The task is to pick, from 13 crystals of space group P3m1 that contain molybdenum, a crystal whose maximum zone-centre phonon frequency without LO shift is 252.7 cm⁻¹, within 20.0 cm⁻¹. The maximum zone-centre phonon frequency without LO shift is computed with PET-OMat-S in UPET, one candidate after another.

Earlier calculations give the mean nearest-neighbour distance for every candidate, listed below.

| candidate | mean nearest-neighbour distance (Å) |
|---|---|
| Al4Ir2Ru2Mo | 2.51 |
| Rh3Mo7 | 2.71 |
| ZrCr2MoN4 | 2.12 |
| TiVMoN3 | 2.10 |
| Cr2Mo2CN3 | 2.09 |
| CrWMo2N4 | 2.12 |
| Ta2Nb3MoC6 | 2.22 |
| Ta3MoN2 | 2.17 |
| TiRu2MoN4 | 2.04 |
| FeNiMo | 2.55 |
| Ta2CrMoN4 | 1.95 |
| Ta2NbMoP4 | 2.52 |
| Zr3CrMo4N8 | 2.19 |

In crystals of space group P3m1 that contain molybdenum, the mean nearest-neighbour distance and maximum zone-centre phonon frequency without LO shift have tended to move in opposite directions in earlier results: a larger mean nearest-neighbour distance mostly means a lower maximum zone-centre phonon frequency without LO shift. That guides the search. The first candidate, Al4Ir2Ru2Mo, gives 333.0 cm⁻¹. Since the result is too high, I moved to a crystal with a larger mean nearest-neighbour distance, namely FeNiMo (2.55 Å), which gives 267.0 cm⁻¹. That is within tolerance, so this crystal is the answer to the search.